## Finding the strain along [110] under uniaxial stress at which Si4GeC5 (I-4m2) reaches a target density

Calculations with r2SCAN+D3(BJ) in the unnamed code were used to determine the strain along [110] under uniaxial stress at which Si4GeC5 (I-4m2) attains a density of 3.817 g/cm³, within 0.005 g/cm³. Only the settings -2.4, -1.2, 0, +1.2 and +2.4 % are accessible in the present set of runs.

A first calculation at +1.2 % results in 3.839 g/cm³.

At this stage the result was too high. It is known that stretching a crystal usually lowers its density, so +2.4 % was chosen next, giving 3.815 g/cm³.

The target is thus reached at +2.4 %, with 3.815 g/cm³, after two runs.

Between the runs, interpolation places 3.817 g/cm³ at about +2.30 %.